We search 12 crystals that contain potassium for an effective electron mass of 0.24 mₑ, within 0.01 mₑ, calculating one candidate at a time with PBEsol in SIESTA.

The table below collects the band gap of each candidate, as earlier calculations give it.

```
candidate	structure	band gap (eV)
KPbBr3	cubic perovskite	1.5
KScSn2O6	P4/mmm	1.4
K2Cu2TeSe	P4mm	0.6
CsKBr2	P-3m1	4.4
RbKZn2F6	P4/mmm	4.1
KGaF4	I-4m2	5.1
K2AgBiCl6	Fm-3m	1.6
KNaTe	P4/nmm	2.0
RbKSn2O3	R-3m	1.1
K2IBrO6	Cm	1.6
KLuS2	R-3m	2.0
K4CdAsP	R3m	0.8
```

Earlier results for crystals that contain potassium show that those with a larger band gap mostly have a larger effective electron mass. We use that to pick which candidate to try.

We start with K2AgBiCl6, and its effective electron mass comes out at 0.37 mₑ. That is too high, so we pick a crystal with a smaller band gap: K2Cu2TeSe, at 0.6 eV, which gives 0.12 mₑ. The linear estimate from our last two results points to a band gap of about 1.1 eV. We take RbKSn2O3, nearest at 1.1 eV, and get 0.27 mₑ. A straight line through the last two results puts the target at a band gap of about 1.0 eV. Of the crystals left, K4CdAsP comes nearest, at 0.8 eV, and gives 0.24 mₑ. This crystal meets 0.24 mₑ, and we need to look no further.